## Selecting from crystals that contain barium by elastic constant C12

We look among 10 crystals that contain barium for one with an elastic constant C12 of 30.5 GPa, within 2.0 GPa. The elastic constant C12 is calculated for one candidate at a time, with CHGNet 0.3.0 in the chgnet package. Earlier calculations provide the following values of mean nearest-neighbour distance.

| candidate | structure | mean nearest-neighbour distance (Å) |
|---|---|---|
| Ba2ZrO4 | I4/mmm | 2.2803 |
| Ba2NbFeO6 | P4/mmm | 2.1803 |
| Ba2TaFeO6 | P4/mmm | 2.1690 |
| BaZrO3 | cubic perovskite | 2.3035 |
| Ba2BiSbO6 | P4/mmm | 2.2960 |
| Ba2VFeO6 | P4/mmm | 2.1242 |
| BaCd2P2 | P-3m1 | 2.8115 |
| BaIrO3 | cubic perovskite | 2.2115 |
| BaZrFe2O6 | R3 | 2.0753 |
| BaTaO3 | cubic perovskite | 2.2372 |

This trend holds for crystals that contain barium in earlier results: a larger mean nearest-neighbour distance mostly means a lower elastic constant C12. It guides the next choice.

We start with Ba2BiSbO6. It gives 88.9 GPa. This is too high, so a crystal with a larger mean nearest-neighbour distance is next: BaCd2P2, with 2.8115 Å. It gives 31.8 GPa. This crystal is the one sought, and the search stops.